One candidate at a time, PBEsol runs in ABINIT look for a crystal among 8 crystals of space group R32 with a band gap of 3.062 eV, within 0.100 eV. The table lists the formation energy of each candidate, as known from earlier calculations.

| candidate | formation energy (eV/atom) |
|---|---|
| MgGeO3 | -2.161 |
| Mg3S2 | -0.688 |
| ScGaO3 | -2.731 |
| NaLiTa2O6 | -2.730 |
| Lu2Mg | 0.075 |
| Ni3S2 | -0.468 |
| V3S2 | -0.600 |
| YAl2GaO6 | -2.851 |

Earlier results for crystals of space group R32 show that a higher formation energy mostly goes with a smaller band gap, which guides the choice.

1. First candidate: Mg3S2, with a band gap of 0.000 eV.
2. Since the result falls short of the target, the next candidate is chosen with a lower formation energy. This is ScGaO3, with a formation energy of -2.731 eV/atom, and its calculation yields 3.870 eV.
3. A straight line through the last two results puts the target at a formation energy of about -2.304 eV/atom. Of those left, MgGeO3 comes nearest (-2.161 eV/atom) and gives 3.004 eV.

MgGeO3 meets the target with 3.004 eV, after three runs.